### Searching crystals of space group P4/mmm that contain chlorine for a target longitudinal speed of sound

Among 14 crystals of space group P4/mmm that contain chlorine, we look for one with a longitudinal speed of sound of 2.952 km/s within 0.100 km/s. PBEsol calculations in VASP 6.6.1 handle one candidate after the other. Earlier calculations give the volume per atom of each candidate, listed below.

| candidate | volume per atom (Å³) |
|---|---|
| LaSc2S4Cl | 27.80 |
| CsPbBr2Cl | 38.76 |
| Li6BrClO2 | 11.78 |
| K2PdCl4 | 28.56 |
| Cs2ClF | 35.17 |
| CuAgCl2 | 18.20 |
| MgZr2As3Cl | 21.59 |
| Cs2ScAgCl6 | 28.30 |
| KNaCl2 | 26.73 |
| K2NiCl4 | 27.84 |
| NaAgCl2 | 20.80 |
| CsPbBrCl2 | 37.08 |
| Rb2BrCl | 37.72 |
| Li2BrCl | 18.08 |

Among crystals of space group P4/mmm that contain chlorine, a larger volume per atom mostly goes with a lower longitudinal speed of sound, according to earlier results. The search uses this to pick candidates.

The first candidate is NaAgCl2, with a longitudinal speed of sound of 3.797 km/s.

Too high, so we choose KNaCl2, whose volume per atom is larger at 26.73 Å³. Its result is 4.229 km/s.

Against the rule of thumb, KNaCl2 lands further from the target. The volume per atom alone does not decide the outcome. Since the value is too high, we move to a larger volume per atom and calculate CsPbBrCl2 (37.08 Å³), which yields 2.894 km/s.

This crystal meets the target, and the search ends.